## Finding the strain along [010] under uniaxial stress that gives Sc2AlIn3N6 (Amm2) a chosen density

We searched for the strain along [010] under uniaxial stress that gave Sc2AlIn3N6 (Amm2) a density of 6.498 g/cm³, within 0.008 g/cm³. The calculations used PBEsol in VASP. The available settings were -3, -1.5, 0, +1.5 and +3 %. No others could be used.

The first run was at 0 %. It gave 6.543 g/cm³. Stretching a crystal usually lowers its density. The value so far was too high, so this fixed the side to search. We ran +1.5 % and obtained 6.500 g/cm³. That met the tolerance. The search was over after two runs.